## The share of I replaced by Br that gives Ti2I3Cl3 (Pm) a chosen lattice parameter c

This entry records a search for the share of I replaced by Br at which Ti2I3Cl3 (Pm) attains a lattice parameter c of 6.9133 Å to within 0.0200 Å, using PBE+D3(BJ) in GPAW. Calculations for this entry are available only at 0, 33.3, 66.7 and 100 %.

Starting at 100 %, the calculation gives 6.4127 Å. The opening run sat at the end of the available range and fell short of the target. Only one direction is left to try, so 66.7 % follows, with a result of 6.7324 Å. Taking a straight line through the previous two runs, the target falls at about 48 %, and the closest setting that can be used, 33.3 %, produces 6.8599 Å. The last step went the right way but not far enough, so the next run is at 0 %, further on, and gives 6.9697 Å. Although 0 % and 33.3 % are adjacent settings whose results enclose the target of 6.9133 Å, neither falls within the tolerance, so the search finds no match. Of the two, 33.3 % comes closest at 6.8599 Å. A linear interpolation between them suggests the target would be reached near 17 %.